The goal is a density of 5.017 g/cm³ for LiNiO2 (P4/mmm), within 0.007 g/cm³. We change the biaxial strain in the (110) plane and calculate the density with PBE, using SIESTA. Pick the setting from this list: -0.75, 0, +0.75 and +1.5 %. Other values cannot be run.

The first run is at +1.5 %. It gives 4.879 g/cm³.

So far the result is too low. We use a known fact here: stretching a crystal usually lowers its density. This points to +0.75 %, which gives 4.926 g/cm³.

A straight line through the last two points crosses the target near −0.70 %. The closest setting we can run is −0.75 %. It gives 5.020 g/cm³.

The result is within the tolerance. The search is done.